### Finding the pressure at which BaZrAl2O6 (R32) reaches a target density

At what pressure does BaZrAl2O6 (R32) reach a density of 5.96 g/cm³, within 0.02 g/cm³? Calculations with SevenNet-l3i5 in SevenNet can answer that, as follows. Of all the settings one might want, only 0, 4, 8 and 12 GPa can actually be computed.

At 0 GPa the result is 5.64 g/cm³.

Here it helps to recall that pressure raises the density. The value is currently too low, so the next run uses 4 GPa and gives 5.78 g/cm³.

A straight line through the last two runs reaches the target at about 9.1 GPa. The nearest available setting is 8 GPa, which gives 5.91 g/cm³.

The change was in the right direction, only too small. Continuing to 12 GPa gives 6.03 g/cm³.

The search ends without a match. Settings 8 GPa and 12 GPa are neighbours, and their results bracket 5.96 g/cm³, yet both fall outside the tolerance. Of the two, 8 GPa comes closest at 5.91 g/cm³. Interpolating linearly between them puts the target at roughly 9.7 GPa.